At which share of Hf replaced by Zr does the mean nearest-neighbour distance of HfB2 (P6/mmm) reach 2.058 Å, within 0.001 Å? Calculations with PBEsol in VASP answer this. Sampling is restricted to 0, 33.3, 66.7 and 100 %, with nothing in between.

With 33.3 % as the starting point, the value is 2.040 Å. That is too low, and one run does not show which way to go, so a second run follows at 100 %. It gives 2.058 Å. This falls within the tolerance, so the search for 2.058 Å ends with two runs.